## The electron affinity as a selection criterion for films that contain tellurium

The task is to find, among 13 films that contain tellurium, one with an electron affinity of 3.3 eV ± 0.1 eV. Candidates are calculated one after another with PBEsol in GPAW 26.7.0. Structural relaxation was not part of these runs. It had been done before, with LDA.

For each candidate, the table lists the band gap obtained in earlier calculations.

<table>
<tr><th>candidate</th><th>crystal structure</th><th>film</th><th>band gap (eV)</th></tr>
<tr><td>Sb4Te3S3(010)</td><td>C2/m</td><td>4.1 Å</td><td>1.292</td></tr>
<tr><td>Cd2TeS(11-20)</td><td>P3m1</td><td>6.5 Å</td><td>1.796</td></tr>
<tr><td>ZnHg2Te2Se(010)</td><td>–</td><td>13 Å, Se at the surface</td><td>0.503</td></tr>
<tr><td>InCuTe2(110)</td><td>I-42d</td><td>4.3 Å</td><td>0.959</td></tr>
<tr><td>ZnHg2Te2S(010)</td><td>–</td><td>13 Å, S at the surface</td><td>0.305</td></tr>
<tr><td>ZnCd2Te2Se(010)</td><td>Imm2</td><td>6.5 Å</td><td>1.158</td></tr>
<tr><td>ZnHg2Te3(010)</td><td>–</td><td>13 Å, Te at the surface</td><td>0.724</td></tr>
<tr><td>Cs2TeCl6(111)</td><td>Fm-3m</td><td>17.4 Å</td><td>2.382</td></tr>
<tr><td>CdPbTeSe(11-20)</td><td>R3m</td><td>8.5 Å</td><td>0.913</td></tr>
<tr><td>MnCdTe2(11-20)</td><td>P-3m1</td><td>4.1 Å</td><td>0.464</td></tr>
<tr><td>CdTe(110)</td><td>zinc blende</td><td>4.5 Å</td><td>2.000</td></tr>
<tr><td>Cd2TeSe(11-20)</td><td>P3m1</td><td>6.6 Å</td><td>1.761</td></tr>
<tr><td>YBiTeO2(100)</td><td>I4mm</td><td>3.9 Å</td><td>1.747</td></tr>
</table>

The choice of candidates is guided by a trend seen in earlier results for films that contain tellurium: where the band gap is larger, the electron affinity is mostly smaller.

1. Starting with YBiTeO2(100), the calculated electron affinity is 2.8 eV.
2. Because the last result falls short of the target, ZnCd2Te2Se(010) is taken next for its smaller band gap of 1.158 eV. Its result is 3.9 eV.
3. A linear estimate from the last two results places the target near a band gap of 1.479 eV. The closest remaining candidate is Sb4Te3S3(010), with 1.292 eV, which yields 3.3 eV.

That is within the tolerance, so this is the crystal the search was meant to find.